# A search among crystals that contain carbon for a given mean nearest-neighbour distance: progress report

This search covers 10 crystals that contain carbon. The aim is a mean nearest-neighbour distance of 2.50 Å, with a tolerance of 0.02 Å, and the mean nearest-neighbour distance is computed with GFN1-xTB in tblite 0.8.0 for one candidate at a time. The following table lists the mean atomic mass of each candidate, known before the search.

| candidate | structure | mean atomic mass (u) |
|---|---|---|
| Si3C5 | P3m1 | 18.04 |
| Ti3CN2 | P-3m1 | 30.60 |
| Ti5CN4 | I4/m | 30.74 |
| Si6SnC7 | I-4m2 | 26.52 |
| Si3Ge2PbC2 | Cm | 57.59 |
| Ti4CN3 | Pm-3m | 30.69 |
| Ge9Sn2C | Cm | 75.26 |
| Ge7Sn8C | F-43m | 91.88 |
| Si3SnC4 | Pmm2 | 31.38 |
| SiC3 | P3m1 | 16.03 |

For crystals that contain carbon, previous results suggest that the mean atomic mass and the mean nearest-neighbour distance tend to rise together: a higher mean atomic mass mostly means a larger mean nearest-neighbour distance. The search makes use of this. Our first calculation was for Ti4CN3. Its mean nearest-neighbour distance is 2.11 Å. That is too low, so the next candidate should have a higher mean atomic mass. We chose Ge9Sn2C, whose mean atomic mass is 75.26 u, and it gives 2.34 Å. This falls short of the target. A candidate with a higher mean atomic mass is needed, and Ge7Sn8C, with a mean atomic mass of 91.88 u, gives 2.49 Å. We stop with Ge7Sn8C, whose result of 2.49 Å is close enough to 2.50 Å. It took three runs.